Picking one of the crystals that contain silicon by its elastic constant C12

Among 10 crystals that contain silicon, I looked for one with an elastic constant C12 of 38 GPa to within 4 GPa. The calculations were done with PET-OMAD-S in UPET, one candidate at a time.

From earlier calculations, the formation energy of each candidate is already known. Here they are:

| candidate | structure | formation energy (eV/atom) |
|---|---|---|
| CdSiAs2 | I-42d | -0.0973 |
| CaCu2Si2 | I4/mmm | -0.4584 |
| PdPt3SiGe3 | I4mm | -0.4784 |
| Si6SnC | R3m | 0.2390 |
| Si6SnPb | R3m | 0.2054 |
| SiSn7 | P-43m | 0.0524 |
| WMoSi2Ge2 | P4mm | -0.3096 |
| Si5Ge4Sn3C4 | P3m1 | 0.4578 |
| Nb2SiC | R-3m | -0.5241 |
| HfSi4GeN8 | R3m | -0.9362 |

For crystals that contain silicon, earlier results suggest that the formation energy and the elastic constant C12 mostly move in opposite directions: a higher formation energy tends to mean a lower elastic constant C12. I chose the candidates with this in mind.

1. The first calculation, for PdPt3SiGe3, gave 80 GPa.
2. Too high, so the search moved to a higher formation energy. The next candidate, SiSn7 with 0.0524 eV/atom, gave 35 GPa.

Since that is close enough to 38 GPa, this crystal is the one the search was meant to find, and the search ends after two runs.